# Required pressure for a given lattice parameter c of HfSnSO2 (P4/mmm)

Goal: find the pressure that brings the lattice parameter c of HfSnSO2 (P4/mmm) to 5.0154 Å within 0.0070 Å, using PBEsol calculations in VASP. For this check, calculations are possible at 0, 2, 4 and 6 GPa only, and I cannot add intermediate settings.

A first calculation at 0 GPa yields 5.1114 Å. The value so far is too high. Since pressure usually shortens the lattice parameters, I moved to 4 GPa, which gave 5.0302 Å.

Since the change went the right way but fell short, the next setting is 6 GPa, further along. Result: 4.9954 Å. No setting meets the target. The target of 5.0154 Å lies between the results for 4 GPa and 6 GPa, which are neighbours, but neither is within tolerance. The closest is 4 GPa with 5.0302 Å. A straight line between the two results reaches 5.0154 Å at about 4.9 GPa.